# Biaxial strain in the (001) plane and the density of HfO2 (P4_2/nmc)

The task is to find the biaxial strain in the (001) plane that brings the density of HfO2 (P4_2/nmc) to 9.837 g/cm³. A deviation of up to 0.020 g/cm³ is accepted. We use SevenNet-0 in SevenNet 0.13.0. The calculations can be done at 0, +1, +2 and +3 % only.

At 0 %, the first run yields 10.329 g/cm³. A value that is too high calls for a change of setting. Since stretching a crystal usually lowers its density, the change went toward +1 %. This gave 10.171 g/cm³. The last two runs suggest, on a straight line, about +3.1 %. So the next run is at +3 %, the nearest setting. It gives 9.845 g/cm³. This meets the target of 9.837 g/cm³ within the tolerance. The search ends after three runs.